# Crystals that contain scandium: a search by effective hole mass

In this exercise I search 12 crystals that contain scandium for an effective hole mass of 0.57 mₑ, within 0.06 mₑ, calculating one candidate at a time with PBE in SIESTA.

Earlier calculations give the minimum direct gap for each candidate, as listed here.

```
candidate              minimum direct gap (eV)
YSc3GaN5 (R3m)                             1.2
ScTaO4 (Cmmm)                              2.5
K2ScAuCl6 (Fm-3m)                          2.6
YSc2Ga3N6 (Cm)                             1.0
LuYSc2O6 (Pm)                              3.3
Li2ScBiS4 (C2/m)                           1.9
ScAlO3 (R-3c)                              3.9
ScPtSb (half-Heusler)                      0.9
Sc4InB2N7 (Cm)                             0.9
ScTaPb2S6 (C2/m)                           0.7
Na3ScI4F2 (I4/mmm)                         2.6
Sc3In2N5 (R-3m)                            1.9
```

In earlier results for crystals that contain scandium, the minimum direct gap and the effective hole mass mostly rise together: a larger minimum direct gap usually means a larger effective hole mass. I let this guide the search. For YSc2Ga3N6, the first candidate, I get an effective hole mass of 0.44 mₑ. This is too low, so I take a crystal with a larger minimum direct gap next: YSc3GaN5, whose minimum direct gap is 1.2 eV. It gives 0.58 mₑ. This is the crystal I was after, which ends the search.